### Finding the pressure that gives LaAgO2 (P6_3/mmc) a target static permittivity

The task is to find the pressure at which the static permittivity of LaAgO2 (P6_3/mmc) reaches 10.97, within 0.20. Each run is a BLYP calculation in the unnamed plane-wave code. Only the settings 0, 5, 10 and 20 GPa are supported for runs.

Starting at 10 GPa, the run returns 10.28.

Too low, but a single run cannot show which way to move. The second run, at 0 GPa, yields 12.62.

The last two runs define a straight line that meets the target at about 7.1 GPa. The nearest possible setting, 5 GPa, yields 11.05.

With this result inside the tolerance, the workflow finishes after three runs.